For AlCuO2 (P6_3/mmc), we vary the strain along [0001] under uniaxial stress and calculate the band gap with PBEsol in SIESTA 5.4.2 until it meets 2.23 eV, within 0.02 eV. The search is limited to the settings -4.5, -3, -1.5 and 0 %.

The first run, at 0 %, gives 1.96 eV. An extreme setting gives the first value, and that value is too low. The search therefore continues on the one remaining side with -1.5 %, which returns 2.10 eV.

A straight line through the two latest results meets the target near -2.9 %, so the next run uses -3 % and returns 2.24 eV. With the result inside the tolerance around the target of 2.23 eV, the search finishes after three runs.

For reference, the following table lists the runs described above in chronological order.

```
strain (%)  band gap (eV)
0                    1.96
-1.5                 2.10
-3                   2.24
```